The aim is to identify the biaxial strain in the (11-20) plane for which the mean nearest-neighbour distance of MoB2 (P6_3/mmc) equals 1.965 Å to within 0.002 Å. This is addressed by calculations with VASP at the PBE level. Runs are possible at 0, +1.5, +3 and +4.5 % only, and no other settings were considered.

A first run at 0 % gives 1.951 Å. Because stretching a crystal usually moves its atoms apart, and the current value is too low, the search was moved to +1.5 %. There, 1.964 Å was obtained. This result meets the target within the tolerance. The search was accordingly concluded, two runs having been made in all.